Which of 16 crystals that contain sulfur had an effective hole mass of 0.52 mₑ, within 0.03 mₑ? To find out, we calculated the effective hole mass of one candidate at a time, using SCAN in VASP. We did not relax the structures in this step. They had already been relaxed with r2SCAN. Earlier calculations had given us the minimum direct gap for each candidate. The table below lists them.

| candidate | structure | minimum direct gap (eV) |
|---|---|---|
| Zn2SeS | Cm | 2.1 |
| CsLiMoS4 | F-43m | 2.0 |
| NaAgH2S2 | Pm | 2.0 |
| Zn2Cd3HgS6 | Cm | 1.3 |
| KSbS2 | C2/c | 1.8 |
| AlGaCu2Se2S2 | C2 | 1.3 |
| LaScB2S6 | R-3 | 2.4 |
| Zn7Te5SeS | Cm | 1.3 |
| NaCuH2S2 | Pm | 1.9 |
| Ga2HgS4 | I-4 | 1.9 |
| Cd2Ag4GeSnS8 | Pm | 0.8 |
| Cd2PbS3 | P-3m1 | 1.7 |
| Mg4TeS3 | Pm | 2.7 |
| Zn5HgSe2S4 | Cm | 1.3 |
| ZnHgS2 | Cm | 0.8 |
| Al4CdAs4S | R3m | 2.0 |

We used a trend seen in earlier results for crystals that contain sulfur: those with a larger minimum direct gap mostly had a larger effective hole mass. This guided which candidate we picked.

1. We started with Cd2Ag4GeSnS8. Its effective hole mass was 0.43 mₑ.
2. Too low. We moved to a crystal with a larger minimum direct gap and chose Zn2Cd3HgS6, at 1.3 eV. Its result was 0.38 mₑ.
3. The result for Zn2Cd3HgS6 moved away from the target, against the rule of thumb. So the minimum direct gap was not all that mattered. We continued the search. Since the value was too low, the next candidate needed a larger minimum direct gap. We took Cd2PbS3 (1.7 eV), which gave 0.54 mₑ.

Since this matched the target of 0.52 mₑ closely enough, we had found the crystal we wanted.